**Selecting from crystals of space group R-3m that contain silicon by mean nearest-neighbour distance**

The aim is to find which of 14 crystals of space group R-3m that contain silicon has a mean nearest-neighbour distance of 2.6137 Å, to within 0.0300 Å. The mean nearest-neighbour distance is calculated for one candidate at a time with r2SCAN in the unnamed code.

Each candidate's mean atomic mass is available beforehand and is given in the table.

```
candidate,mean atomic mass (u)
Co3Pd2Si10,45
ZrMoSi2,61
ZrNbSi2,60
ZrTaSi2,82
CdSiN2,42
SiGe5N8,36
Co3Pt2Si10,57
Nb2SiC,56
VSiO2,28
Si3Ge2,46
FePtSi4,61
LiCoIrSi,72
ZrNiSi4,44
Co3Ni2Si10,38
```

In earlier results for crystals of space group R-3m that contain silicon, those with a higher mean atomic mass have mostly had a larger mean nearest-neighbour distance. This trend, which holds for crystals of space group R-3m that contain silicon, is used to guide the choice.

The first candidate is LiCoIrSi, with a mean nearest-neighbour distance of 2.3645 Å. The result falls short of the target, so a crystal with a higher mean atomic mass is needed. ZrTaSi2, with 82 u, gives 2.6056 Å. That matches the target of 2.6137 Å, and the search stops after two runs.